### Searching films with (0001) faces that contain molybdenum for a target surface energy

Among 10 films with (0001) faces that contain molybdenum, one with a surface energy of 3.310 J/m² (tolerance 0.100 J/m²) is wanted. Candidates are calculated singly with PBEsol in GPAW.

The mean nearest-neighbour distance of each candidate is known from earlier calculations:

| candidate | crystal structure | film | mean nearest-neighbour distance (Å) |
|---|---|---|---|
| Mo3Sn(0001) | P6_3/mmc | 7.0 Å | 2.6431 |
| NbMo3(0001) | R-3m | 4.6 Å | 2.4692 |
| NaMo3Se3(0001) | P6_3/m | 8.9 Å | 2.6191 |
| MoSn2(0001) | P6_222 | 9.9 Å | 2.7574 |
| InMo3Te3(0001) | P6_3/m | 9.1 Å | 2.7437 |
| WMo2(0001) | CdI2 type | 10.9 Å | 2.5867 |
| Nb2WMo2(0001) | R-3m | 9.2 Å | 2.6176 |
| MoSi2(0001) | P6_222 | 4.4 Å | 2.5000 |
| W4Mo(0001) | R-3m | 9.1 Å | 2.5742 |
| RbMo3Te3(0001) | P6_3/m | 6.9 Å | 2.7850 |

Previous results for films with (0001) faces that contain molybdenum show mean nearest-neighbour distance and surface energy moving in opposite directions in most cases, with a larger mean nearest-neighbour distance usually paired with a lower surface energy. This guides the selection.

We start with RbMo3Te3(0001). Its surface energy comes out as 0.803 J/m².

Since the value is too low, we choose WMo2(0001), whose mean nearest-neighbour distance is smaller at 2.5867 Å. The result is 3.378 J/m².

The search therefore ends here, with this crystal as the one sought.